Calculations with MACE-MPA-0 in MACE determine the biaxial strain in the (001) plane at which MnCuAs (P4/nmm) has a mean nearest-neighbour distance of 2.5123 Å, to within 0.0030 Å. Runs are available only at -3, -1.5, 0, +1.5 and +3 %.

The search begins at 0 %, with a result of 2.5513 Å. Stretching a crystal usually moves its atoms apart. With the value too high, the next run uses −1.5 % and gives 2.5315 Å. By a linear estimate the target lies at about −3.0 %. The next run is at the nearest available setting, −3 %: 2.5129 Å. The run at −3 % meets the target of 2.5123 Å with 2.5129 Å, after three runs.